# Which of the crystals that contain nitrogen reaches a wanted density

Which of 10 crystals that contain nitrogen has a density of 8.20 g/cm³, within 0.20 g/cm³? I calculate the density with rev-vdW-DF2 in VASP, one candidate at a time.

I already have the mean atomic mass for every candidate, as listed here.

```
candidate  structure  mean atomic mass (u)
HgSiPN         P-6m2                  68.4
SiPbN2         P-6m2                  65.8
Hf3Nb3CN5       P4mm                  74.7
GaPN2          P-62m                  32.2
NiH12N6O4       C2/m                   9.5
GaB3N4          C2/m                  19.8
AuN2            Fmmm                  75.0
Al4In2PN5       P3m1                  36.5
B6P5N          P-62m                  19.5
NbCr2MoN2       P4mm                  53.5
```

My choice was guided by earlier results for crystals that contain nitrogen. In these, a higher mean atomic mass mostly comes with a higher density.

My first calculation is for NiH12N6O4 and gives 1.96 g/cm³. The last result falls short, so I turn to HgSiPN, whose mean atomic mass of 68.4 u is higher. This gives 5.78 g/cm³. The result is too low. I move to a higher mean atomic mass and try AuN2 (75.0 u), which gives 8.10 g/cm³. With this result, the search is complete. This is the crystal I was after.